**A target surface energy among films with (010) faces that contain tungsten**

The question was which of 11 films with (010) faces that contain tungsten reaches a surface energy of 2.7 J/m² within 0.1 J/m², and we answered it by calculating one candidate at a time with PET-OMAD-S in UPET 0.3.1.

For each candidate the mean nearest-neighbour distance is already known from earlier calculations:

| candidate | crystal structure | film | mean nearest-neighbour distance (Å) |
|---|---|---|---|
| TaW2Mo(010) | Cmm2 | 11.3 Å | 2.699 |
| HfWO4(010) | Cmmm | 13.9 Å | 1.995 |
| TaNbW2O8(010) | Cmm2 | 3.5 Å | 1.945 |
| AlWO4(010) | P2_1/c | 9.0 Å | 1.864 |
| NbWMo(010) | Fmm2 | 11.2 Å | 2.700 |
| TiW3(010) | Cmmm | 9.0 Å | 2.677 |
| WMoSi4(010) | Cmmm | 3.9 Å | 2.546 |
| W3MoSi8(010) | Cmmm | 7.9 Å | 2.546 |
| Sr2ZnWO6(010) | P2_1/c | 5.7 Å | 1.936 |
| TiW2(010) | Cmmm | 20.2 Å | 2.672 |
| Zr3Ru2WSi3(010) | Amm2 | 11.9 Å | 2.550 |

Earlier results for films with (010) faces that contain tungsten show that those with a larger mean nearest-neighbour distance mostly have a higher surface energy, which guides the choice among these candidates. The first candidate is W3MoSi8(010), whose surface energy comes out as 2.5 J/m². The result is under the target, so the next choice was TiW3(010), with its larger mean nearest-neighbour distance of 2.677 Å. It gives 3.0 J/m². Joining the last two results by a straight line suggests a mean nearest-neighbour distance of roughly 2.598 Å. The closest remaining candidate is Zr3Ru2WSi3(010), at 2.550 Å, which yields 2.5 J/m². Too low, so a larger mean nearest-neighbour distance was needed next. TiW2(010), with a mean nearest-neighbour distance of 2.672 Å, yields 2.7 J/m². This is within the tolerance, so the crystal sought has been found after four runs.